Sb2S3 (single layer): finding the biaxial strain in its plane that gives a target mean nearest-neighbour distance

At which biaxial strain in its plane does the mean nearest-neighbour distance of Sb2S3 (single layer) come to 2.6885 Å, within 0.0008 Å? This is determined here by calculations with PBEsol, carried out in GPAW 26.7.0. Runs can be performed at -1, -0.5, 0, +0.5 and +1 %, and at no settings in between.

We start at +1 %, where the calculation yields 2.7005 Å. At this point the result is too high. It is known that stretching a crystal usually moves its atoms apart. This points the search toward 0 %, where the value is 2.6922 Å. From the last two runs, a linear estimate puts the target at about -0.45 %. The closest setting available is -0.5 %, and there the result is 2.6881 Å. This is within the tolerance of the target, so the search ends here.